### Dependence of the lattice parameter a of InAgO2 (P6_3/mmc) on share of In replaced by Al, with a search for a set value

For InAgO2 (P6_3/mmc), the share of In replaced by Al is sought at which the lattice parameter a comes to 3.34 Å, with a tolerance of 0.02 Å. Each run uses MACE-MPA-0 as implemented in MACE. The available runs are restricted to the settings 0, 16.7, 50, 83.3 and 100 %.

A first calculation at 50 % gives 3.11 Å.

As the value is too low and its dependence on the setting is not yet known, the next run is placed at 100 %. It gives 2.93 Å.

Since the last step increased the distance to the target, the setting is changed to 16.7 %, on the opposite side. The result is 3.26 Å.

The last change went the right way but fell short, so the next run is made further on, at 0 %. It gives 3.34 Å.

This meets the target within the tolerance, and the search is concluded.